The change in volume per atom was to come to 0.320 %, within 0.070 %, for one of 12 oxygen-doped crystals. The candidates were calculated singly with LDA in VASP 6.6.1. For each candidate the distance to the site's neighbours was known from earlier calculations, as listed in the following table.

| candidate | crystal structure | defect | mean distance to neighbours (Å) |
|---|---|---|---|
| Si9Ge3N16 | P1 | O-doped, cell of 28 atoms | 1.814 |
| Ge2SiN4 | Pm | O-doped, cell of 28 atoms | 1.879 |
| MgB2 | P6/mmm | O-doped, cell of 24 atoms | 1.798 |
| TaNb2CN2 | C2 | O-doped, +2.4% biaxial strain in the (100) plane, cell of 24 atoms | 2.266 |
| ScB2 | P6/mmm | O-doped, cell of 24 atoms | 2.058 |
| ScGaN2 | R-3m | O-doped, cell of 28 atoms | 2.221 |
| HfWN | P31m | O-doped, cell of 27 atoms | 2.150 |
| MgGeN2 | Pna2_1 | O-doped, cell of 32 atoms | 2.003 |
| HfTaN2 | P-6m2 | O-doped, cell of 36 atoms | 2.243 |
| AlIn3N4 | P3m1 | O-doped, cell of 32 atoms | 2.169 |
| Ti2CN | R-3m | O-doped, cell of 28 atoms | 2.169 |
| AlInSbN | R3m | O-doped, cell of 28 atoms | 1.782 |

Among oxygen-doped crystals, earlier results had shown that the change in volume per atom was mostly smaller where the distance to the site's neighbours was larger. The candidates were picked with this in mind.

O-doped Ti2CN came first and gave a change in volume per atom of -0.272 %.

Since the value fell short of the target, O-doped ScB2, with its smaller distance to the site's neighbours of 2.058 Å, was taken next, giving 0.350 %.

That result was within the tolerance, and the search among the crystals ended with this one.